# The mean nearest-neighbour distance of InAgSi2O6 (I-42m) as a function of pressure

We searched for the pressure that brings the mean nearest-neighbour distance of InAgSi2O6 (I-42m) to 1.9155 Å within 0.0010 Å, calculating each setting with PBE in GPAW 26.7.0. Calculations are available only at 0, 4, 8 and 12 GPa, so the answer is limited to these settings.

A first calculation at 0 GPa yields 1.9343 Å. The value so far is too high, and since pressure usually brings the atoms closer together, the next run moved to 8 GPa, which gave 1.9160 Å. With this the target of 1.9155 Å is met within the tolerance, and the search is complete.